We look for a crystal among 11 crystals of space group I4/mmm with a formation energy of −0.4775 eV/atom, to within 0.0700 eV/atom. Each run covers one candidate, with r2SCAN in VASP. Earlier calculations have already provided the mean nearest-neighbour distance of every candidate:

```
candidate   mean nearest-neighbour distance (Å)
Sn4PbTe4Se                               3.1309
Sr3Ru2O7                                 2.1243
Al2Pb                                    2.9257
HfAl3                                    2.8099
VPb2O4                                   2.1227
CaNi2As2                                 2.5046
Na2PdI6                                  2.9639
Zr4CrC2N3                                2.2010
MgAl2O4                                  1.7517
Rb2Li2Br2O                               2.5922
ZrGa3                                    2.7957
```

Among crystals of space group I4/mmm, a larger mean nearest-neighbour distance has mostly gone with a higher formation energy in earlier results, and the choice follows this.

1. We start with Al2Pb. Its formation energy comes out as 0.2849 eV/atom.
2. Too high. We move to a smaller mean nearest-neighbour distance and take CaNi2As2 (2.5046 Å), which gives −0.7427 eV/atom.
3. Linear estimate from the last two results: mean nearest-neighbour distance about 2.6133 Å. Nearest remaining: Rb2Li2Br2O, with 2.5922 Å, giving −1.7232 eV/atom.
4. The result for Rb2Li2Br2O runs against the rule of thumb, showing that mean nearest-neighbour distance is not the only factor. We continue. Since the value is too low, we pick HfAl3, whose mean nearest-neighbour distance is larger at 2.8099 Å. The result is −0.4372 eV/atom.

This crystal is therefore the one looked for. Search complete after four runs.